At which biaxial strain in the (10-10) plane does the band gap of SiO2 (P3_221) come to 5.483 eV, within 0.010 eV? Calculations with PBE in VASP answer this. Runs are possible at -1.2, 0, +1.2 and +2.4 % only.

Starting at -1.2 %, the calculation gives 5.719 eV. The first result, from a setting at the end of the range, lies above the target. The remaining settings all lie on one side, and the search picks 0 % from them. This run returns 5.674 eV. Continuing the same way, the search tries +1.2 %, which yields 5.581 eV. By a linear estimate from the last two runs, the target lies at about +2.5 %. At the nearest setting, +2.4 %, the result is 5.480 eV. This result is close enough to 5.483 eV, and the search ends after four runs.